We have 10 sheets that contain tungsten. We want one whose effective hole mass is 0.438 mₑ, give or take 0.020 mₑ. Candidates are calculated one by one with PBE+D3(BJ) in VASP 6.6.1.

Earlier calculations give the band gap of each candidate. They are listed below.

| candidate | form | band gap (eV) |
|---|---|---|
| WMoO4 | single layer | 1.164 |
| WPBr | single layer | 0.392 |
| WSe2 | 3 layers | 1.096 |
| W4Se7S | single layer | 1.629 |
| W3MoTeS7 | 2 layers | 1.087 |
| Cu2WS4 | 2 layers | 1.532 |
| W2Se3S | single layer | 1.666 |
| WMoS4 | single layer | 1.792 |
| WMo2Se4S2 | single layer | 1.624 |
| W5Se4S6 | 2 layers | 1.334 |

Earlier work on sheets that contain tungsten helps here. In those crystals, the effective hole mass mostly falls as the band gap rises. So we pick candidates accordingly.

Start with WMoO4. The calculated effective hole mass is 0.777 mₑ.

Too high. The next candidate should have a larger band gap. We take W2Se3S (1.666 eV), which gives 0.454 mₑ.

This is the crystal we were looking for.